Setting the minimum direct gap of InSe (P6_3/mmc) through the biaxial strain in the (0001) plane

This section finds the biaxial strain in the (0001) plane that gives InSe (P6_3/mmc) a minimum direct gap of 0.800 eV. The tolerance is 0.010 eV. HSE06@PBE calculations in GPAW 26.7.0 are used. Relaxation of the structures was done earlier with PBE+D3(BJ), not with the method used here. The choice of setting is limited to 0, +0.5, +1 and +1.5 %.

A first calculation at 0 % yields 0.990 eV. The search started at an end of the range. That result is too high. The remaining settings all lie on one side. We run +0.5 % next and obtain 0.893 eV. A linear estimate from the last two runs puts the target near +0.98 %. We run at +1 %, the closest setting, and get 0.795 eV. The target is met within the tolerance, and the search is complete.